Our target is a volume per atom of 10.41 Å³ for AlInO3 (R3c), with a tolerance of 0.01 Å³. The quantity to vary is the biaxial strain in the (0001) plane. Calculations are done with PBEsol in VASP 6.6.1. The calculations are limited to the settings 0, +0.75, +1.5 and +2.25 %.

At 0 %, the calculation gives 10.21 Å³.

The value so far is too low. We know that stretching a crystal usually gives it more volume. This tells us which side to search. The next setting is +1.5 %, and it gives 10.41 Å³.

This lies within the tolerance, so we are done.